## The formation energy of crystals that contain nitrogen: a screening for a target value

The search covers 10 crystals that contain nitrogen. The target is a formation energy of -1.04 eV/atom with a tolerance of 0.02 eV/atom, and each candidate is calculated singly with vdW-DF3-opt2 in Quantum ESPRESSO.

The starting point is the mean nearest-neighbour distance of each candidate, taken from earlier calculations. The table lists them.

```
candidate           mean nearest-neighbour distance (Å)
Al3Ga2InN6 (P3m1)                                  1.93
AlN (P4_2/mnm)                                     1.87
Si5GeN8 (I-4)                                      1.76
AlGaPN (P3m1)                                      2.04
GaN (zinc blende)                                  1.96
GaAlN2 (Cmmm)                                      1.90
Si5SnN8 (I-4)                                      1.76
ScAl2B3N6 (P31m)                                   1.66
Ga2In4As3N3 (P3m1)                                 2.23
Sc2AlB3N6 (P31m)                                   1.68
```

In crystals that contain nitrogen, the formation energy has mostly increased with the mean nearest-neighbour distance in earlier results. The search relies on this tendency when choosing candidates. First, Si5GeN8 is examined. Its formation energy is -0.99 eV/atom. Since the result is too high, a candidate with a smaller mean nearest-neighbour distance is chosen. Sc2AlB3N6 has a mean nearest-neighbour distance of 1.68 Å and gives -0.95 eV/atom. For Sc2AlB3N6, the value moved the wrong way. The mean nearest-neighbour distance alone does not determine the result. Further candidates are examined. Since the result is too high, a candidate with a smaller mean nearest-neighbour distance is chosen. ScAl2B3N6 has a mean nearest-neighbour distance of 1.66 Å and gives -1.03 eV/atom. This crystal meets the target of -1.04 eV/atom within the tolerance. Three runs were needed in total.